# Screening crystals that contain indium by Young's modulus

Which of these 11 crystals that contain indium reaches a Young's modulus of 21.9 GPa, within 5.0 GPa? We find out by running PET-OMat-S in UPET on one candidate after another.

Here is the volume per atom for each candidate, taken from earlier calculations.

```
candidate    structure  volume per atom (Å³)
Sc4AlInN6           C2                11.300
InTlTe2         I4/mcm                34.901
In6Sb5As         P-4m2                35.325
AlIn6Sb2As5         Cm                30.500
AlIn3Ni2          Cmmm                18.927
GaInAg2Te4        Aem2                33.622
MgInAg2        Heusler                19.241
Sc2AlIn3N6        P31m                14.544
InAgSeS             Cc                26.992
Ga2InBSb4         P3m1                28.509
In3CuSn             Cm                23.945
```

Earlier results give a guide for crystals that contain indium: when the volume per atom is larger, the Young's modulus is mostly lower. We begin with Sc2AlIn3N6, which gives 150.5 GPa. The value is too high. Going to a larger volume per atom, the next candidate is InAgSeS at 26.992 Å³, giving 41.2 GPa. Drawing a straight line through the two latest results, we expect the target near a volume per atom of 29.190 Å³. We take Ga2InBSb4 (28.509 Å³) and get 36.7 GPa. The last two results, joined by a straight line, suggest a volume per atom of about 33.498 Å³. Nearest among the rest is GaInAg2Te4 with 33.622 Å³, and it comes out at 34.1 GPa. Too high, so we move to a larger volume per atom and try InTlTe2 (34.901 Å³), which gives 20.3 GPa. This crystal meets the target, and we stop after five runs.